Let's find, for GaSb (zinc blende), the thickness of a film with (110) faces at which the ionisation energy is 4.530 eV, allowing 0.010 eV either way. The calculations are done with PBE in VASP 6.6.1. Before guessing, remember that the setting can only be 4.4, 6.6, 8.8 and 11 Å, because those are the runs we are able to do.

We start at 4.4 Å and get 4.821 eV. Look at where we started: an end of the range, and the value was already too high. Only one direction is left, so we go to 8.8 Å, which gives 4.533 eV. So we are within the tolerance of the target and can stop here.